Finding the biaxial strain in the (001) plane at which BP (zinc blende) reaches a target density

To find the biaxial strain in the (001) plane that brings the density of BP (zinc blende) to 3.060 g/cm³ (tolerance 0.010 g/cm³), we ran a series of r2SCAN calculations in VASP 6.6.1. Only the settings -3, -1.5, 0, +1.5 and +3 % are accessible in the present set of runs.

Starting from 0 %, we obtain 2.981 g/cm³. At this stage the result was too low. It is known that stretching a crystal usually lowers its density, so -3 % was chosen next, giving 3.131 g/cm³. A straight line through the last two runs reaches the target at about -1.6 %. The nearest available setting, -1.5 %, gives 3.054 g/cm³. The result agrees with the target of 3.060 g/cm³ within the tolerance, so the search stopped here.

For completeness, the table below gives every run described above in chronological order.

| strain (%) | density (g/cm³) |
|---|---|
| 0 | 2.981 |
| -3 | 3.131 |
| -1.5 | 3.054 |